## Searching point defects in crystals that contain aluminium for a wanted substitution energy

The goal is to find, among 11 point defects in crystals that contain aluminium, one with a substitution energy of 1.919 eV to within 0.200 eV. We compute the substitution energy candidate by candidate, using PBEsol in VASP. So we start from what earlier calculations give for the distance to the site's neighbours of each candidate:

| candidate | crystal structure | defect | mean distance to neighbours (Å) |
|---|---|---|---|
| InAlSb2 | R3m | S-doped, cell of 28 atoms | 2.5769 |
| Al3Pd4Ge | R3 | Ga-doped, cell of 32 atoms | 2.6154 |
| AlIn3O6 | R3 | Ge-doped, cell of 40 atoms | 1.9918 |
| AlGaIn2As4 | R3m | Si-doped, cell of 32 atoms | 2.4497 |
| MgAl2S4 | Pnma | Ge-doped, cell of 28 atoms | 2.3633 |
| GaAlN2 | Pmn2_1 | C-doped, cell of 32 atoms | 1.9542 |
| AlGa5As4P2 | Pmm2 | Si-doped, cell of 24 atoms | 2.3393 |
| AlRu2Mo | Heusler | Ta-doped, cell of 32 atoms | 2.6328 |
| Al2CS | R3m | N-doped, cell of 28 atoms | 1.9750 |
| AlGa3PN3 | P3m1 | C-doped, cell of 32 atoms | 1.9453 |
| Al4In2As5P | P3m1 | Zn-doped, cell of 36 atoms | 2.6767 |

Here is what guides the choice: among point defects in crystals that contain aluminium, a larger distance to the site's neighbours mostly goes with a lower substitution energy, going by earlier results.

First up is Si-doped AlGaIn2As4, at 1.135 eV. This undershoots. The search turns to Si-doped AlGa5As4P2, whose distance to the site's neighbours is smaller at 2.3393 Å. The result is 1.266 eV. The result lies below the target. The next candidate therefore has a smaller distance to the site's neighbours, namely Ge-doped AlIn3O6 at 1.9918 Å, and gives 1.223 eV. Here the rule of thumb fails, since Ge-doped AlIn3O6 ends up further from the target, so something besides the distance to the site's neighbours plays a part. As the result was too low, C-doped AlGa3PN3 followed, with a smaller distance to the site's neighbours of 1.9453 Å. It gave 1.956 eV. So this is the crystal we were looking for.